Here we search for the strain along [001] under uniaxial stress that gives Ru3Mo (Imm2) a density of 11.57 g/cm³, with a tolerance of 0.01 g/cm³, by running PET-OMat-S calculations in UPET. Runs are available at -0.75, 0, +0.75 and +1.5 % and at no other settings.

The first run, at 0 %, gives 11.64 g/cm³. It helps to recall that stretching a crystal usually lowers its density. With the value too high, this points us toward +1.5 %, which gives 11.56 g/cm³. This lies within the tolerance, so we are done. An interpolation between the runs puts the exact target of 11.57 g/cm³ at about +1.313 %.